# Selecting from films that contain selenium by ionisation energy

Among 10 films that contain selenium, the search looks for an ionisation energy of 5.352 eV, within 0.040 eV. Each candidate is calculated in turn with HSE06@PBE in GPAW. Structural relaxation used a different method, r2SCAN.

Earlier calculations give the following band gap for the candidates.

```
candidate        crystal structure    film  band gap (eV)
Pb2SeS(100)                 P4/nmm   4.3 Å            2.2
GaInAg2Se4(100)                I-4   6.0 Å            1.5
HgSe(10-10)                 P3_121  13.5 Å            1.8
Cd2HgSeS2(010)                  Cm   4.1 Å            2.6
Zn4TeSe2S(100)               I-42m  14.2 Å            1.4
Ag4TeSe(010)                    Pc   8.7 Å            1.1
Cd3Se2S(100)                  Imm2   4.3 Å            2.8
ZnCdSe2(010)                Pmc2_1  21.6 Å            1.9
Cd2TeSe(11-20)                P3m1   6.7 Å            2.4
Pb4TeSeS2(100)                C2/m  14.0 Å            1.7
```

Earlier results for films that contain selenium show that those with a larger band gap mostly have a higher ionisation energy. This guides the choice here.

The search starts with HgSe(10-10), which gives 6.344 eV. That is too high, so a crystal with a smaller band gap is next: Ag4TeSe(010), at 1.1 eV. It gives 5.352 eV. That matches the target of 5.352 eV, so this is the crystal sought. The search ends after two runs.